For BaNaCeAsO6 (F-43m), the biaxial strain in the (001) plane is sought at which the band gap comes to 2.342 eV, with a tolerance of 0.020 eV. Each run is an LAK calculation in VASP 6.6.1. All calculations start from structures relaxed beforehand with PBEsol. Calculations are available only at -4.5, -3, -1.5 and 0 %.

The initial run is made at 0 % and gives 2.111 eV. A value that is too low at the extreme setting of the range leaves only one direction open. The search continued with −1.5 % and obtained 2.224 eV. From a linear estimate through the last two points, the target lies at about −3.1 %. The next run therefore uses −3 % and gives 2.345 eV. With this result inside the tolerance, the search is complete.